Finding a target band gap among crystals that contain nitrogen

A band gap of 2.7 eV, within 0.2 eV, is looked for among 8 crystals that contain nitrogen. Candidates are calculated singly with PBE0 in PySCF 2.15.1. All structures had been relaxed beforehand, with PBE+D3(BJ).

The mean atomic mass is already known for each candidate and is listed below.

```
candidate         mean atomic mass (u)
InN (P-6m2)                       64.4
ZnHgNCl (P3m1)                    78.9
AlBN2 (P-6m2)                     16.5
AlB3N4 (P-6m2)                    14.4
TiSnN2Cl2 (Pmm2)                  44.2
ZnCdNCl (P3m1)                    56.8
HfTiN2Cl2 (Pmm2)                  54.2
ZnPbNCl (P3m1)                    80.5
```

Among crystals that contain nitrogen, a higher mean atomic mass has mostly been found together with a smaller band gap in earlier results. The choice of the next candidate was guided by this.

For ZnHgNCl, the first candidate, a band gap of 0.0 eV is calculated. With the result below the target, TiSnN2Cl2 is calculated next, as its mean atomic mass of 44.2 u is lower. This yields 3.1 eV. The linear estimate from the last two results is a mean atomic mass of about 48.7 u. The remaining candidate nearest to that is HfTiN2Cl2, at 54.2 u, and it gave 2.8 eV. With this, the sought crystal is found, and no further candidates were calculated.